Which of 12 crystals that contain germanium has a band gap of 2.2 eV, within 0.2 eV? The band gap is calculated with revPBE+D3(BJ) in Quantum ESPRESSO, one candidate at a time. The crystal structures had been relaxed with PBEsol before these calculations. For every candidate, the mean atomic mass is known in advance:

| candidate | structure | mean atomic mass (u) |
|---|---|---|
| SiGeO4 | I4_1md | 27.45 |
| Si2GeN4 | P2_1/m | 26.40 |
| GeO2 | P3_221 | 34.88 |
| SiGeO4 | P2_1 | 27.45 |
| Mg2SiGeO6 | Cm | 24.53 |
| MgGeN2 | R3m | 31.24 |
| Ge2N2O | Cmc2_1 | 37.85 |
| Ge3N4 | P6_3/m | 39.13 |
| ZnGeN2 | R3m | 41.51 |
| SiGeN2O | Cc | 28.95 |
| SiGeO4 | P2_1/c | 27.45 |
| GeSn | P-3m1 | 95.67 |

Among crystals that contain germanium, a higher mean atomic mass has mostly gone with a smaller band gap in earlier results. The search uses this as a guide.

First, SiGeO4 (P2_1/c) is calculated, giving 3.0 eV.

Too high. Next comes Ge2N2O, whose mean atomic mass is higher at 37.85 u, and it gives 3.0 eV.

ZnGeN2 follows, as its mean atomic mass of 41.51 u is higher and the last result was too high. The result is 0.0 eV.

Since the result is too low, Ge3N4 is chosen for its lower mean atomic mass (39.13 u). It gives 2.1 eV.

Here the result falls within the tolerance, identifying this crystal as the one looked for.